# Locating a desired formation energy among crystals of four elements

To find which of 11 crystals of four elements has a formation energy of -3.102 eV/atom within 0.080 eV/atom, I calculated the candidates one by one using the unnamed plane-wave code at the PBE level. I list below the mean nearest-neighbour distance of the candidates, as known from earlier calculations.

```
candidate,mean nearest-neighbour distance (Å)
TiZnCO (R3m),1.928
WMoSi2Ge2 (Cmmm),2.644
GdV2BiO8 (I-4m2),1.836
Ni3Pt5Si7Ge (Pm),2.381
Mg4Zn2CdO7 (C2/m),2.093
ZrHfSi2O8 (I-4m2),1.723
MgCd4Te4S (Cm),2.731
Zn2Cr3AlS8 (R-3m),2.370
Sc2Al3BN6 (P3m1),1.860
Ba3SrSn4O12 (P-42m),2.223
Sr2TaSbO6 (I4/m),2.153
```

In earlier results for crystals of four elements, those with a larger mean nearest-neighbour distance mostly had a higher formation energy. I relied on this when choosing the next candidate.

I began with WMoSi2Ge2, which gave -0.194 eV/atom.

This is too high, so I turned to a crystal with a smaller mean nearest-neighbour distance: ZrHfSi2O8, whose mean nearest-neighbour distance is 1.723 Å. It gave -3.128 eV/atom.

This crystal is the one that was sought, and the search ended after two runs.